**Matching a wanted maximum atomic spin moment within crystals of three elements**

We look for a crystal with a maximum atomic spin moment of 6.92 μB, give or take 0.10 μB, among 9 crystals of three elements. Each candidate is calculated in turn with PBE+U in VASP.

Earlier calculations provide the volume per atom of every candidate, as summarized in the following table.

```
candidate  structure  volume per atom (Å³)
EuRh6Pb6        Cmcm                 20.56
Fe5PO8            C2                 10.85
Fe4As2O9      P2_1/c                 13.40
NiAuF3           R-3                 14.13
Gd2RhAs3        Pnma                 22.54
MnTl2O3         Pnma                 16.11
Eu3Pd5Si        Imma                 21.39
Sr4MnO6         R-3c                 14.92
Mn2Tc2O7    I4_1/amd                 11.70
```

Among crystals of three elements, a larger volume per atom mostly goes with a larger maximum atomic spin moment, according to earlier results. This guided which candidate to try next.

The first candidate is Mn2Tc2O7, and its maximum atomic spin moment comes out as 4.62 μB. To bring the value up, we take MnTl2O3, which has a larger volume per atom (16.11 Å³). This gives 3.31 μB. The result for MnTl2O3 moved away from the target, against the rule of thumb, so the volume per atom is not all that counts. We continue the search. Since the value is too low, the next choice is Eu3Pd5Si, with a larger volume per atom of 21.39 Å³. Its result is 6.74 μB. The next candidate is chosen with a straight line through the last two results, which meets the target at a volume per atom of about 21.67 Å³. This is closest to Gd2RhAs3 (22.54 Å³), which gives 6.90 μB. Since this crystal meets the target, we stop here.